We look for a crystal among 10 crystals of three elements whose maximum zone-centre phonon frequency without LO shift is 74.87 cm⁻¹, to within 10.00 cm⁻¹. Each candidate is calculated separately with PBE, using Quantum ESPRESSO 7.5. Earlier calculations already give the mean nearest-neighbour distance for every candidate. These values are collected in the following table.

| candidate | structure | mean nearest-neighbour distance (Å) |
|---|---|---|
| KNbO3 | cubic perovskite | 2.179 |
| KNbH3 | cubic perovskite | 2.154 |
| ZrHfN2 | P4/mmm | 2.283 |
| GaAl3N4 | P3m1 | 1.916 |
| LiBeSb | P6_3/mmc | 2.616 |
| YClO | P4/nmm | 2.532 |
| SnPbTe2 | Pmm2 | 3.154 |
| Li4SO | P-43m | 1.859 |
| TiNiF6 | Fm-3m | 1.900 |
| ZnCdO2 | R3m | 2.046 |

Among crystals of three elements, a larger mean nearest-neighbour distance mostly goes with a lower maximum zone-centre phonon frequency without LO shift, as earlier results show. We use this to choose which candidate to calculate. The first calculation, for KNbO3, gives 467.89 cm⁻¹. The value exceeds the target. A candidate with a larger mean nearest-neighbour distance is LiBeSb (2.616 Å), and its result is 546.45 cm⁻¹. Contrary to the rule of thumb, LiBeSb took us further from the target. The mean nearest-neighbour distance evidently does not decide everything, and the search goes on. We are above the target and go to a larger mean nearest-neighbour distance: the calculation for SnPbTe2, with a mean nearest-neighbour distance of 3.154 Å, yields 77.67 cm⁻¹. Hence this crystal is the one we set out to find, and the search ends.